Search for a target Debye temperature in a set of crystals of space group C2 that contain arsenic

Which of 10 crystals of space group C2 that contain arsenic has a Debye temperature of 241.5 K, within 6.0 K? The Debye temperature is calculated for one candidate at a time with PET-OMAD-S in UPET. Earlier calculations provide the mean nearest-neighbour distance for every candidate, as given in the following table.

```
candidate,mean nearest-neighbour distance (Å)
Al2Ga4As3P2N,2.2169
In7As2P5,2.5582
Cd2Sn2AsP3,2.5386
Al4GaIn5Sb8As2,2.6553
Cd2Sn2As3P,2.5687
Zn2Si2As3P,2.3250
Al2Ga2InSb4As,2.6196
K4Na4Si3GeAs8,2.7157
In2B2SbAs2P,2.1955
Zn4SiSn3As8,2.4354
```

For crystals of space group C2 that contain arsenic, previous results indicate that the Debye temperature is mostly lower where the mean nearest-neighbour distance is larger. The choice of candidates is guided accordingly.

Calculation begins with Al4GaIn5Sb8As2, which gives 225.8 K. The value lies below the target. Moving to a smaller mean nearest-neighbour distance, the next choice is Al2Ga2InSb4As (mean nearest-neighbour distance: 2.6196 Å), with the result 244.7 K. This candidate satisfies the target within the tolerance, which completes the search after two runs.